Among 12 crystals of space group R3m, we look for a mean nearest-neighbour distance of 1.95 Å, within 0.03 Å. Calculations with PBEsol+D3 in SIESTA handle one candidate at a time.

We already know the mean atomic mass of all candidates. Here it is:

```
candidate  mean atomic mass (u)
ZnCdSe2                    83.9
MgGaInO4                   39.0
Al2Ga3As5                  63.8
InSe                       96.9
Al2Ga3Sb5                  87.2
GaIn6As7                   91.6
Mg2Zn3O5                   32.5
Al2Ga3P5                   41.8
BiSbS3                     85.4
Zn5Se2S3                   58.1
AlInAs2                    72.9
Al4Se3S                    47.1
```

Past calculations on crystals of space group R3m point to a trend. A higher mean atomic mass mostly comes with a larger mean nearest-neighbour distance. This guides the choice of candidates. The search opens with ZnCdSe2. Its mean nearest-neighbour distance is 2.49 Å. This is above the target. A candidate with a lower mean atomic mass should help, and Mg2Zn3O5 has one, at 32.5 u. Its result is 1.97 Å. The result falls within the tolerance. This is the crystal the search set out to find.